A crystal with a refractive index at 589 nm with excitons of 1.983 (tolerance 0.010) is sought among 12 crystals of four elements. Each candidate is calculated in turn, using HSE06+BSE in VASP. Geometries: relaxed earlier with HSE06.

Earlier calculations give the energy of the first bright exciton of all candidates. They are collected in the following table.

| candidate | first bright exciton (eV) |
|---|---|
| Sc2GeSnO7 (Cm) | 4.963 |
| LiNb2AgO6 (R3) | 3.409 |
| ScInB2O6 (R-3) | 5.074 |
| Zr2TiSnO8 (C222) | 4.087 |
| Ca3NbVO8 (Cm) | 3.789 |
| Li6PBrO5 (F-43m) | 6.249 |
| LiAgB2O4 (I-4) | 4.177 |
| Li6PClO5 (F-43m) | 6.319 |
| Zr2SiGeO8 (I-4m2) | 5.942 |
| Ba2Al3InO8 (P3) | 3.824 |
| Mg2HfTiO6 (R3) | 4.453 |
| Li6PIO5 (F-43m) | 6.230 |

The selection was guided by earlier results for crystals of four elements, according to which those with a higher energy of the first bright exciton mostly have a lower refractive index at 589 nm with excitons.

Starting with Li6PClO5, a refractive index at 589 nm with excitons of 1.720 is obtained.

Since the result is too low, Sc2GeSnO7 follows, its energy of the first bright exciton being lower at 4.963 eV. It gives 1.986.

This matches the target within the tolerance, and the search ends with this crystal.